The task in this entry is to find the pressure at which the minimum direct gap of HC5SIO (P2_1/c) comes to 0.61 eV, with a tolerance of 0.02 eV. I use rVV10 in the unnamed plane-wave code. Calculations can be done at 0, 1.5, 3, 4.5 and 6 GPa and at no other settings.

A first calculation at 3 GPa yields 0.48 eV. Too low. To find the direction I need a second point, and at 6 GPa I obtain 0.37 eV.

Drawing a straight line through the two latest results, I expect the target at roughly −0.5 GPa. The nearest setting I can use is 0 GPa. It gives 0.86 eV. I choose 1.5 GPa next, a setting between 0 GPa and 3 GPa, whose results enclose the target. It yields 0.61 eV. This result lies close enough to 0.61 eV, and the search ends after four runs.

The table below gathers every run from this entry, in the order I carried them out.

```
pressure (GPa),minimum direct gap (eV)
3,0.48
6,0.37
0,0.86
1.5,0.61
```